In this exercise we search among 9 crystals of space group Pm that contain oxygen for one whose band gap is 3.497 eV within 0.100 eV. Each candidate is calculated in turn with PW91 in SIESTA. We start from structures that had already been relaxed with PBEsol.

We begin with the mean atomic mass, already known for each candidate and collected in the table.

<table>
<tr><th>candidate</th><th>mean atomic mass (u)</th></tr>
<tr><td>AlGa3O6</td><td>33</td></tr>
<tr><td>Hf2WSiO8</td><td>58</td></tr>
<tr><td>AlGaO3</td><td>29</td></tr>
<tr><td>HfMoO5</td><td>51</td></tr>
<tr><td>MgCd3Sn2O8</td><td>52</td></tr>
<tr><td>TaVO5</td><td>45</td></tr>
<tr><td>Hf2SiGeO8</td><td>49</td></tr>
<tr><td>Hf2SiSnO8</td><td>53</td></tr>
<tr><td>Al3GaO6</td><td>25</td></tr>
</table>

For crystals of space group Pm that contain oxygen, earlier results indicate that mean atomic mass and band gap mostly run against each other. A higher mean atomic mass tends to mean a smaller value of band gap, and we let this steer the search. First we calculate MgCd3Sn2O8 and obtain a band gap of 0.975 eV. This is too low, so we turn to a crystal with a lower mean atomic mass: AlGaO3, whose mean atomic mass is 29 u. It gives 2.906 eV. That falls short, so we pick a candidate with a lower mean atomic mass, namely Al3GaO6 (25 u), which yields 3.465 eV. This is the crystal we were looking for, and it took three runs to find it.